Which of 14 crystals of four elements has a minimum direct gap of 0.884 eV, within 0.090 eV? To answer this, I calculated the minimum direct gap of one candidate after another with r2SCAN+rVV10 in VASP. The structures used here are those obtained from an earlier relaxation with PBE+D3(BJ).

For all candidates, the mean atomic mass is known beforehand. The values are listed below.

| candidate | mean atomic mass (u) |
|---|---|
| Ti2Cd2P3Cl3 (C2/m) | 52.0 |
| Bi4TeSe4O (Cm) | 129.5 |
| AlB3P2N2 (Imm2) | 18.7 |
| LuAgPF (R3m) | 83.2 |
| W3MoTe2Se6 (Pmm2) | 114.7 |
| ZrSnSeS3 (P3m1) | 64.2 |
| Ga4Te2SeS (P3m1) | 80.6 |
| BiSb3Te3Se3 (R3m) | 119.4 |
| GaIn3TeSe3 (P3m1) | 97.3 |
| Y2Bi2Te3Se3 (Cm) | 121.5 |
| ZrHfTi2O8 (Pmm2) | 41.1 |
| Sc3BiTe4Se2 (R3m) | 101.2 |
| HfSn3SeS7 (P3m1) | 69.8 |
| TaMo2SbO11 (R3m) | 44.7 |

I picked the next candidate using a trend seen in earlier results for crystals of four elements, where those with a higher mean atomic mass mostly have a smaller minimum direct gap.

Starting with AlB3P2N2, I obtain 1.989 eV. The value is above the target. Moving to a higher mean atomic mass, I calculated HfSn3SeS7, whose mean atomic mass is 69.8 u, and found 1.646 eV. Because this is too high, I picked GaIn3TeSe3 next, with a higher mean atomic mass (97.3 u). The calculation yields 0.631 eV. The last two results, joined by a straight line, point to a mean atomic mass of about 90.4 u. Among those left, LuAgPF is closest, at 83.2 u. It yields 0.916 eV. This crystal is therefore the one I was looking for.